# PtS (P4_2/mmc): uniaxial strain along x needed for a given energy above the undeformed crystal

PtS (P4_2/mmc), energy above the undeformed crystal. Want 3.9 meV/atom, within 0.5 meV/atom. Will scan uniaxial strain along x. PBEsol calculations in the unnamed plane-wave code. The available settings are +0.6, +1.2, +1.8, +2.4 and +3 %. Nothing in between can be run.

First run at +2.4 %: 6.7 meV/atom.

Value too high at this point. The energy rises as the crystal is deformed further, so we try +1.8 % next. The run gives 3.8 meV/atom.

The result is within the tolerance. The search is finished after two runs.